We look for the strain along [001] under uniaxial stress that brings the volume per atom of LiBeP (P4/nmm) to 12.68 Å³ within 0.01 Å³, calculating with PET-OMAD-S in UPET 0.3.1. The possible settings for a run are limited to -0.75, 0, +0.75 and +1.5 %, so the answer has to be found among these values.

A first calculation at 0 % returns 12.76 Å³. The present result is too high, and stretching a crystal usually gives it more volume. This points to -0.75 % as the next setting. There the value comes out at 12.68 Å³. That is within the tolerance, and no further run is needed.